Target: density of Ir (fcc) equal to 22.93 g/cm³ within 0.03 g/cm³, varying pressure. Method PBEsol, code Quantum ESPRESSO 7.5. There are no runs outside 0, 4, 8 and 12 GPa, so intermediate settings cannot be checked.

Starting at 8 GPa gives 23.16 g/cm³. The last value is too high, and pressure raises the density. The next setting is therefore 4 GPa, with a result of 22.93 g/cm³. That is close enough to 22.93 g/cm³ to be within the tolerance, so no further runs are needed.